### Biaxial strain in the (110) plane needed for a chosen in-plane stress in ZrHfSi2O8 (I-4m2)

The aim here is to find the biaxial strain in the (110) plane at which ZrHfSi2O8 (I-4m2) has an in-plane stress of 6.3 GPa, to within 0.7 GPa. The runs were done with PBEsol in VASP. Calculations are available only at the following settings: -2, -1, +1 and +2 %.

The first run, at −1 %, gives −3.4 GPa. The value so far is too low. Since more stretching needs more tensile stress, the next setting to try is +1 %, which gives 3.2 GPa.

From the last two runs, a linear estimate places the target at about +1.9 %. At +2 %, the closest available setting, the result is 6.3 GPa. This is within the tolerance of the target, so the search stops here after three runs.